The task is to find, among 9 crystals that contain zirconium, one with a volume per atom of 12.3 Å³ ± 0.4 Å³. Candidates are calculated one by one with HISS in the unnamed plane-wave code.

The mean atomic mass of each candidate is listed below. These values are already known.

<table>
<tr><th>candidate</th><th>mean atomic mass (u)</th></tr>
<tr><td>Zr3Ag (I4/mmm)</td><td>95</td></tr>
<tr><td>ZrTiSi (P-62m)</td><td>56</td></tr>
<tr><td>Zr3C2N (I4/mmm)</td><td>52</td></tr>
<tr><td>ZrHfTiAlN (Pmma)</td><td>72</td></tr>
<tr><td>ZrMnIrGe (F-43m)</td><td>103</td></tr>
<tr><td>Zr2HfAlN (Cmcm)</td><td>80</td></tr>
<tr><td>Zr3In (I4/mmm)</td><td>97</td></tr>
<tr><td>ZrTiV2O8 (P1)</td><td>31</td></tr>
<tr><td>Zr3Sn (I4/mmm)</td><td>98</td></tr>
</table>

Among crystals that contain zirconium, those with a higher mean atomic mass mostly have a larger volume per atom. Earlier results show this. The search uses it.

1. The search starts with Zr3Sn. The result is 22.5 Å³.
2. The result lies above the target. Next is ZrTiV2O8, with a lower mean atomic mass of 31 u. It gives 10.4 Å³.
3. The value is too low. So the next pick is ZrTiSi, whose mean atomic mass is higher, at 56 u. It gives 17.3 Å³.
4. The value is too high. So the next pick is Zr3C2N, whose mean atomic mass is lower, at 52 u. It gives 12.5 Å³.

This crystal is the one sought. No further candidates need checking.